Finding the biaxial strain in the (001) plane that gives Ti2SiGe (Pmmm) a target in-plane stress

The question is at which biaxial strain in the (001) plane the in-plane stress of Ti2SiGe (Pmmm) reaches 3.729 GPa, within 0.600 GPa. I answered it with PBE calculations in VASP. For this one, runs can be done at -3, -1.5, +1.5 and +3 % and nowhere in between.

The run at +1.5 % is the starting point, and it yields 2.510 GPa.

At this point the result is too low. The physics helps here: more stretching needs more tensile stress. So +3 % is the sensible next step, and it returns 3.886 GPa.

The result is within the tolerance around the target, which ends the search after two runs.

For exactly 3.729 GPa, interpolation between the runs gives about +2.83 %.